### Controlling the mean nearest-neighbour distance of ZnS (zinc blende) by share of Zn replaced by Hg

Calculations with Stillinger-Weber in LAMMPS 22 Jul 2025 serve to find the share of Zn replaced by Hg that brings the mean nearest-neighbour distance of ZnS (zinc blende) to 2.373 Å, to within 0.009 Å. Calculations are available only at 0, 25, 50, 75 and 100 %, so the answer must be chosen from these settings.

At 100 %, the starting point, the result is 2.537 Å. The opening run, at the outermost setting, returned a value that is too high. The remaining candidates all lie on one side of it, so 75 % follows, with a result of 2.435 Å. A straight line through the two latest results gives about 60 % for the target. The nearest available setting, 50 %, yields 2.401 Å. The last two points, joined by a straight line, meet the target at roughly 29 %. The closest available setting is 25 %, with a result of 2.378 Å. This agrees with the target of 2.373 Å within the tolerance, so the search ends after four runs.